Which of 10 crystals with the fluorite structure reaches a density of 4.3 g/cm³, within 0.2 g/cm³? To answer this, the density is computed with SCAN in GPAW for one candidate at a time.

Each candidate's mean atomic mass is already known and serves as a guide. The values are listed below.

| candidate | mean atomic mass (u) |
|---|---|
| SiPb2 | 147 |
| CeO2 | 57 |
| TiO2 | 27 |
| ZrO2 | 41 |
| HfO2 | 70 |
| CoSi2 | 38 |
| TiH2 | 17 |
| SrF2 | 42 |
| CoMo2 | 84 |
| CaF2 | 26 |

Since, among crystals with the fluorite structure, the density has mostly been higher where the mean atomic mass is higher, the workflow takes this into account when choosing the next candidate. Beginning with TiH2, the workflow obtains a density of 3.9 g/cm³. This is too low, so the next candidate should have a higher mean atomic mass. The choice is CaF2, whose mean atomic mass is 26 u, and it gives 3.2 g/cm³. The result for CaF2 moved away from the target, against the rule of thumb, which shows that mean atomic mass is not all that matters. The search continues. Since the result lies below the target, a crystal with a higher mean atomic mass is taken next: SrF2, at 42 u, which gives 4.3 g/cm³. Since the result lies within the tolerance around the target of 4.3 g/cm³, this crystal is the one sought, and the search is complete.